## Screening crystals of space group Fm-3m that contain copper for a desired maximum zone-centre phonon frequency without LO shift

Among 8 crystals of space group Fm-3m that contain copper, one with a maximum zone-centre phonon frequency without LO shift of 263.31 cm⁻¹ within 5.00 cm⁻¹ is sought. Candidates are calculated one after the other with PET-MAD-S 1.6 using UPET 0.3.1.

For each candidate, the volume per atom has been determined in previous calculations, as summarised in the table below.

```
candidate  volume per atom (Å³)
Cu3Bi                     15.90
InCu7                     12.69
K2CuBiBr6                 32.53
CdCu6Cl8                  17.74
Cs2InCuI6                 39.50
Cs2ScCuI6                 38.92
Cs2GaCuI6                 37.18
Cs2CuPdF6                 15.41
```

For crystals of space group Fm-3m that contain copper, previous results suggest that the volume per atom and the maximum zone-centre phonon frequency without LO shift tend to move in opposite directions: those with a larger volume per atom mostly have a lower maximum zone-centre phonon frequency without LO shift. This serves as a guide in the present search.

For CdCu6Cl8, the first crystal considered, the maximum zone-centre phonon frequency without LO shift comes out as 252.39 cm⁻¹. The result is below the target, which points to a crystal with a smaller volume per atom. For Cu3Bi, with a volume per atom of 15.90 Å³, the value obtained is 125.15 cm⁻¹. The result for Cu3Bi moved away from the target, contrary to the rule of thumb, which shows that the volume per atom is not the only factor. To raise the result, a candidate with a smaller volume per atom is selected, namely InCu7 (12.69 Å³). It yields 260.00 cm⁻¹. The deviation from the target lies within the tolerance. This crystal is accordingly the one sought, found after three runs.